Calculations with B3LYP in PySCF are used to answer one question: at which biaxial strain in the (001) plane does ScN (rock salt) reach a minimum direct gap of 2.441 eV, within 0.002 eV? These results rest on structures relaxed with PBE, which is another method than the one used here. The available settings are limited to -3, -1.5, 0, +1.5 and +3 %. Other settings cannot be computed.

The first run, at 0 %, gives 2.423 eV. We are below the target so far. To learn which way to go, we calculate at +1.5 % as well, which gives 2.437 eV. The last step went the right way but not far enough. The next run goes further, to +3 %, and gives 2.447 eV. The settings +1.5 % and +3 % are neighbours, and the target of 2.441 eV lies between their results. Neither result is within the tolerance, though. The closest is +1.5 %, with 2.437 eV. A straight line between the two results reaches the target at about +2.1 %.